The question is which of 10 crystals of space group Pm has a band gap of 0.510 eV. A tolerance of 0.030 eV is allowed. Each candidate is calculated one at a time with LDA in SIESTA 5.4.2. Before these calculations, the structures had been relaxed with rVV10.

The mean atomic mass is known for all candidates. The table gives it.

| candidate | mean atomic mass (u) |
|---|---|
| ZnGeSn2O4 | 54.9 |
| Cd3SnTe2Se2 | 108.6 |
| CdSn5S6 | 74.9 |
| Sn4TeSeS2 | 93.2 |
| CdSn5O6 | 66.8 |
| WMo3S12 | 53.5 |
| SnPb3Te2Se2 | 144.2 |
| Hg3SnTe2Se2 | 141.7 |
| Bi4Se3S3 | 116.9 |
| Ge3SnTe2Se2 | 93.7 |

The choice rests on earlier results for crystals of space group Pm. There, a higher mean atomic mass mostly comes with a smaller band gap. First candidate: Sn4TeSeS2, with a band gap of 0.564 eV. The result lies above the target. So we move to a higher mean atomic mass. Ge3SnTe2Se2, with 93.7 u, gives 0.491 eV. This matches the target of 0.510 eV. The crystal sought is found after two runs.